# Finding the pressure at which TiO2 (P4_2/nmc) reaches a wanted density

For TiO2 (P4_2/nmc), we ask which pressure gives a density of 4.945 g/cm³, with a tolerance of 0.020 g/cm³, and answer it with PBEsol runs in Quantum ESPRESSO. Runs can be performed at 0, 4, 8 and 16 GPa, but not at any intermediate setting.

We start at 0 GPa, which gives 4.569 g/cm³. So far the value is too low. We know that pressure raises the density, so the search continues with 8 GPa and obtains 4.783 g/cm³.

A linear estimate from the last two results points to about 14.1 GPa, so we run at 16 GPa and obtain 4.954 g/cm³. This is within the tolerance, so the search ends here after three runs.